Out of 13 crystals that contain platinum, which has a Debye temperature of 264 K, within 3 K? I computed candidates one after another with EAM in LAMMPS.

For all candidates the mean atomic mass is known already:

| candidate | structure | mean atomic mass (u) |
|---|---|---|
| FeCoPt2 | I-4m2 | 126 |
| Fe3Pt5 | Pm | 143 |
| CoNiPt2 | Cmmm | 127 |
| CoNi2PdPt | Pm | 96 |
| Fe3Co2Pt7 | P-4m2 | 138 |
| Co7Pd6Pt | P4/mmm | 89 |
| Ni2PdPt | Cmmm | 105 |
| FeCo6Pt | P4/mmm | 76 |
| FeCo2Pt | Pmm2 | 92 |
| NiPdPt2 | Pmmm | 139 |
| AgPtMo6 | Pm-3 | 110 |
| Ni2PdPt | I4/mmm | 105 |
| CoPt | R-3m | 127 |

For crystals that contain platinum, previous calculations show mean atomic mass and Debye temperature mostly moving in opposite directions: a higher mean atomic mass, a lower Debye temperature. The choice follows from that.

The first candidate is FeCoPt2, with a Debye temperature of 271 K. Since the value is too high, the next candidate is CoNiPt2, whose mean atomic mass is higher (127 u). Result: 276 K. That went against the rule of thumb: CoNiPt2 is further from the target, so more than the mean atomic mass matters. Since the value is too high, the next candidate is Fe3Co2Pt7, whose mean atomic mass is higher (138 u). Result: 282 K. The result of Fe3Co2Pt7 moved away from the target, so the mean atomic mass is only part of the picture. Since the value is too high, the next candidate is Fe3Pt5, whose mean atomic mass is higher (143 u). Result: 265 K. So this one matches 264 K, and the search ends here.